**A target minimum direct gap among crystals that contain nitrogen**

We search 11 crystals that contain nitrogen for a minimum direct gap of 4.440 eV, within 0.100 eV, calculating one candidate after another with G0W0@PBE in VASP 6.6.1. The atoms sit where a prior PBE relaxation put them.

Here is the mean atomic mass of every candidate, which we know beforehand.

```
candidate    structure  mean atomic mass (u)
YScInN3           P3m1                    48
AlIn3N4           Cmmm                    53
Mg4TiN4          P-43m                    22
Sc3InN4         P4/mmm                    38
GaInB2N4         P-42m                    33
AlBN2            P-4m2                    16
SnPN3             Amm2                    38
Sc2GaInN4         Cmmm                    41
Li2HfN2          P-3m1                    44
ScAl3N4           P3m1                    23
AlN        zinc blende                    20
```

In earlier results for crystals that contain nitrogen, the minimum direct gap was mostly smaller where the mean atomic mass was higher. This tells us which candidate to try next. The first candidate is YScInN3, and its minimum direct gap comes out as 2.867 eV. The result falls short, so we pick SnPN3, whose mean atomic mass is lower at 38 u. We get 2.644 eV. SnPN3 broke the pattern and moved away from the target. Mean atomic mass is only a guide, and we continue the search. Since that is too low, we choose ScAl3N4, with a lower mean atomic mass of 23 u, and obtain 4.430 eV. The search stops with this crystal, since it is the one we were looking for.